We want the biaxial strain in the (100) plane at which Ba2TiRuO6 (P4/mmm) has a density of 6.541 g/cm³. A deviation of up to 0.006 g/cm³ is acceptable. The calculations use PBE in VASP 6.6.1. Only the settings 0, +0.5, +1 and +1.5 % are open to us.

The first run, at +1.5 %, gives 6.470 g/cm³.

At this point the value is too low. A known fact helps here: stretching a crystal usually lowers its density. It points the search toward +1 %. The value for +1 % is 6.506 g/cm³.

A linear estimate from the last two runs points to about +0.51 %. The closest setting we can use is +0.5 %. The result there is 6.543 g/cm³.

That result is close enough to the target of 6.541 g/cm³. The search stops here.